I looked for the strain along [001] under uniaxial stress at which SiGe4Sn3 (Amm2) has a volume per atom of 26.778 Å³, within 0.010 Å³. The runs used PET-OMAD-S in UPET 0.3.1. The calculations can only be done at -0.8, 0, +0.8 and +1.6 %, so those are the values to pick from.

The first run, at 0 %, gave 26.655 Å³. So far the value is too low. Since stretching a crystal usually gives it more volume, the next setting should be +0.8 %. It gives 26.716 Å³.

A straight line through the two latest results hits the target near +1.61 %. The nearest setting is +1.6 %, and there the result was 26.784 Å³. This lies within the tolerance of the target. The search took three runs.